### A chosen effective electron mass sought among crystals of three elements

Among 12 crystals of three elements, one with an effective electron mass of 0.82 mₑ, within 0.04 mₑ, was to be found. Candidates were calculated one at a time with PW91 in VASP. From earlier calculations, the following values of minimum direct gap are available for the candidates:

\begin{tabular}{lrr}
\hline
candidate & structure & minimum direct gap (eV) \\
\hline
Al3In2Sb5 & R3m & 0.34 \\
LaLuO3 & I4/mcm & 3.03 \\
LaScO3 & P3m1 & 3.65 \\
SiGeO4 & Cmmm & 2.59 \\
Zr3HfO8 & P-4m2 & 4.11 \\
NaLiC2 & Imm2 & 3.56 \\
AlGa2As3 & I-4m2 & 0.63 \\
GaAlN2 & P-4m2 & 2.68 \\
ScInN2 & P4/mmm & 0.68 \\
InAlN2 & P-4m2 & 1.04 \\
MgZnSe2 & R-3m & 0.62 \\
AlBiO3 & R3m & 2.95 \\
\hline
\end{tabular}

The candidates were chosen with the help of earlier results for crystals of three elements, in which a larger minimum direct gap mostly goes together with a larger effective electron mass.

The first calculation was done for InAlN2 and gave an effective electron mass of 0.15 mₑ. Too low a result was obtained, and the next candidate, NaLiC2, was picked for its larger minimum direct gap of 3.56 eV. Its result is 0.80 mₑ. The tolerance is met, so this is the crystal that was being looked for.